Screening crystals of space group Cm that contain sulfur by band gap

This search covers 13 crystals of space group Cm that contain sulfur. The goal is a band gap of 0.42 eV, within 0.06 eV. Each candidate is calculated in turn with PBEsol in GPAW 26.7.0.

The following values of the formation energy were calculated earlier. There is one per candidate.

```
candidate     formation energy (eV/atom)
Cd3Hg2Te4S                        -0.311
MgZnCd2S4                         -0.867
MgTiS3                            -1.290
Mg5HgSe5S                         -1.079
Sn4TeSe2S5                        -0.364
Mg4Se3S                           -1.268
Sb2As2Te3S3                       -0.091
Mg4Zn2CdHgS8                      -1.013
Cd6Te3SeS2                        -0.474
Zn2Be2Te3S                        -0.478
PtWTe2S2                          -0.328
Al2GaAu3S6                        -0.395
Sn2SeS                            -0.470
```

The choice of candidate relies on earlier results for crystals of space group Cm that contain sulfur. In those results, the band gap is mostly smaller where the formation energy is higher.

For Mg4Se3S, the first candidate, the band gap is 2.64 eV.

The last result is too high. A higher formation energy should help, so PtWTe2S2 (-0.328 eV/atom) is calculated. It gives 0.00 eV.

From a straight line through the last two results, the formation energy should be about -0.478 eV/atom. Zn2Be2Te3S, with -0.478 eV/atom, is the nearest one left. It gives 1.28 eV.

A straight line through the last two results puts the target at a formation energy of about -0.377 eV/atom. Of the crystals left, Sn4TeSe2S5 comes nearest, with -0.364 eV/atom. It gives 0.00 eV.

The last two results, joined by a straight line, suggest a formation energy of about -0.401 eV/atom. Al2GaAu3S6 is nearest among those left, at -0.395 eV/atom. It gives 0.00 eV.

The value is too low. The next crystal, Cd6Te3SeS2, has a lower formation energy of -0.474 eV/atom. The result is 0.43 eV.

The search is complete after six runs. This crystal meets the target.